The question is at which biaxial strain in the (110) plane the in-plane stress of TiRu (CsCl type) reaches 2.930 GPa, within 0.600 GPa. Calculations with PBEsol in VASP answer it. Runs could be performed at -1.6, -0.8, +0.8 and +1.6 % and at no other settings.

The initial run at -0.8 % yields -3.359 GPa. The result is too low, and because more stretching needs more tensile stress, the search moves to +1.6 %, where the value is 5.664 GPa.

A linear estimate from the last two runs puts the target near +0.87 %. The closest setting available is +0.8 %, which gives 2.963 GPa. With 2.963 GPa at +0.8 %, the target is met after three runs.